# Matching a given formation energy among crystals that contain titanium

The aim is to find which of 10 crystals that contain titanium has a formation energy of −1.2618 eV/atom, within 0.1000 eV/atom. The formation energy is calculated for one candidate at a time with PBE in SIESTA 5.4.2. The volume per atom of each candidate, known from earlier calculations, is listed in the following table.

```
candidate    structure  volume per atom (Å³)
Mg4TiSiO8        F-43m                 10.37
Ti8CN3            C222                 12.96
Ti3Pd2PtGe3       Amm2                 16.05
TiOs         CsCl type                 14.90
TiCoSi4           Amm2                 13.22
HfTi              R-3m                 20.05
TiMo         CsCl type                 15.95
TiTaRu2         P4/mmm                 15.34
SrCaTiRuO6        Pmmm                 12.03
TiSiGe            C2/c                 15.28
```

In selecting candidates, use was made of the observation that crystals that contain titanium with a larger volume per atom mostly have a higher formation energy, according to earlier results.

The first candidate is HfTi, with a calculated formation energy of 0.1198 eV/atom. The value exceeds the target. The next candidate therefore has a smaller volume per atom: Ti3Pd2PtGe3, at 16.05 Å³, which gives −0.6913 eV/atom. From the last two results, a linear estimate gives a volume per atom of roughly 13.24 Å³. The nearest remaining candidate, TiCoSi4, has 13.22 Å³ and gives −0.2691 eV/atom. The result for TiCoSi4 moved away from the target, contrary to the rule of thumb, so the volume per atom does not alone determine the outcome. The search continues. Since the result is too high, SrCaTiRuO6 is chosen next for its smaller volume per atom of 12.03 Å³. Its calculated value is −2.5726 eV/atom. By a straight line through the last two points, the target corresponds to a volume per atom of about 12.71 Å³. Ti8CN3, with 12.96 Å³, is the closest of the remaining crystals and gives −1.2658 eV/atom. This crystal is therefore the one sought.